At which pressure does the change in volume per atom of HfTi2Pb3O9 (Cmmm) reach -3.7 %, within 0.2 %? Calculations with BLYP in SIESTA are used to answer this question. Calculations are available only at the following settings: 2, 4, 6 and 8 GPa.

Starting at 2 GPa gives a value of -1.3 %. Since the first run already used an extreme setting and its result came out too high, there was no choice about the direction of the next step. That step was 4 GPa, with a result of -2.5 %. A linear estimate from the two most recent results points to roughly 6.0 GPa. The closest setting that can be used is 6 GPa, and it yields -3.6 %. With -3.6 % at 6 GPa, the target of -3.7 % is reached, and three runs have been made in total.